Using UPET with PET-OMat-S+D3(BJ), we search for the pressure at which the volume per atom of H3SeC4 (P2_1/c) comes to 10.88 Å³ within 0.10 Å³. Runs are only possible at the following settings: 0, 1.5, 3 and 6 GPa.

The first run, at 0 GPa, gives 11.90 Å³.
It is well established that pressure lowers the volume per atom. With the current value too high, the sensible next choice is 1.5 GPa, and it yields 10.88 Å³.
That is within the tolerance, so the search stops here.